**Tuning the volume per atom of ScAlGaInO6 (Cm) by strain along [010] under uniaxial stress**

The question is: what strain along [010] under uniaxial stress brings the volume per atom of ScAlGaInO6 (Cm) to 11.826 Å³, to within 0.006 Å³? The calculations use PET-MAD-S 1.6 in UPET 0.3.1. Only the following settings can be used in a run: -0.8, 0, +0.8 and +1.6 %.

Starting at 0 %, the calculation gives 11.790 Å³.

The next run uses +0.8 % and gives 11.825 Å³. This choice follows from two facts: the value so far is too low, and stretching a crystal usually gives it more volume. The run at +0.8 % gives 11.825 Å³ and meets the target. In total, two runs were made.